## Screening crystals that contain scandium by minimum direct gap

Which of 11 crystals that contain scandium has a minimum direct gap of 4.45 eV, within 0.10 eV? We calculate the minimum direct gap with mBJ in VASP, one candidate at a time. All structures here are relaxed beforehand with PBEsol.

We already know the mean atomic mass of every candidate, as the table shows.

\begin{tabular}{lr}
\hline
candidate & mean atomic mass (u) \\
\hline
ScAlO3 (R32) & 23.99 \\
ScInO3 (R32) & 41.55 \\
Li2ScBiS4 (C2/m) & 49.51 \\
ScGa2InO6 (P-3m1) & 39.52 \\
ScGaO3 (R3c) & 32.54 \\
ScGaCu2O4 (P-3m1) & 38.22 \\
Sc3GaN4 (R-3m) & 32.58 \\
Sc2GaInO6 (P-3m1) & 37.04 \\
YScBi2O6 (R3) & 64.78 \\
MgSc2ZrO6 (P2\_1/c) & 30.14 \\
ScNO4 (I-4) & 20.49 \\
\hline
\end{tabular}

Earlier results for crystals that contain scandium show that those with a higher mean atomic mass mostly have a smaller minimum direct gap. We use this to guide the choice.

For ScGaO3, our first candidate, the minimum direct gap is 6.02 eV. That is too high, so we turn to a crystal with a higher mean atomic mass: Li2ScBiS4, with 49.51 u. It gives 2.23 eV. A linear estimate from the last two results points to a mean atomic mass of about 39.57 u. We take ScGa2InO6, at 39.52 u the closest remaining candidate, and obtain 4.38 eV. The result lies within the tolerance of the target, which makes this the crystal we seek.